I ask which of 11 crystals of three elements has a formation energy of −0.733 eV/atom, within 0.050 eV/atom, and calculate the formation energy one candidate at a time with HSE06 in the unnamed code. Each candidate's mean atomic mass is known in advance, as listed in the following table.

| candidate | mean atomic mass (u) |
|---|---|
| NiRuGe (P4/nmm) | 77.5 |
| GaIrO4 (I4_1md) | 54.3 |
| TiMo2N (P4/nmm) | 63.4 |
| Ta2AlRu3 (P4/mmm) | 115.3 |
| Zn2InN (R-3m) | 64.9 |
| BaZnO2 (Cmcm) | 58.7 |
| NbRuMo2 (P4/mmm) | 96.5 |
| AlCuPd2 (P4/mmm) | 75.8 |
| CaCu2Se2 (P-3m1) | 65.0 |
| Co2IrSn3 (Cmmm) | 111.0 |
| TaNbN (P4/nmm) | 96.0 |

I guide the selection by a trend seen in earlier results for crystals of three elements: a higher mean atomic mass mostly comes with a higher formation energy.

CaCu2Se2 is calculated first and gives −1.038 eV/atom.

The result falls short of the target. I therefore choose AlCuPd2, whose mean atomic mass is higher at 75.8 u, and obtain −0.763 eV/atom.

I therefore take this crystal as the one I was looking for, since its result meets the target within the tolerance. In total I made two runs.